To find which of 13 crystals that contain hafnium reaches a volume per atom of 29.053 Å³ within 0.600 Å³, the candidates are calculated one after another with CP2K at the optB88-vdW level.

Listed below is the known mean atomic mass of each candidate crystal.

```
candidate       structure  mean atomic mass (u)
HfSiC2               P3m1                    58
Zr3HfSe8            P-3m1                    90
HfSnSe2S2              Pm                    87
HfTeSe               C2/m                   128
HfS2                 Pa-3                    81
ZrHfBr3Cl5             P1                    69
ZrHfS4               C2/m                    66
Hf2WMoSe3S5            Pm                    86
Hf2TeSe2S            P3m1                   112
HfNiSn       half-Heusler                   119
HfSn3Se4S4             Pm                    82
HfTiN2Cl2          P2_1/m                    54
HfVN2               P-6m2                    64
```

The choice of candidates was guided by earlier results for crystals that contain hafnium, in which a higher mean atomic mass is mostly accompanied by a larger volume per atom. The first calculation, for Zr3HfSe8, returns 25.813 Å³. The value lies below the target, which points to a candidate whose mean atomic mass is higher. For HfNiSn, with 119 u, the result is 19.262 Å³. Against expectation, HfNiSn takes the search further from the target, showing that the mean atomic mass does not account for everything. Since the target is undershot, the next candidate is HfTeSe, whose mean atomic mass is higher at 128 u, and it returns 28.711 Å³. This crystal is therefore the one that was sought, and the search ended there.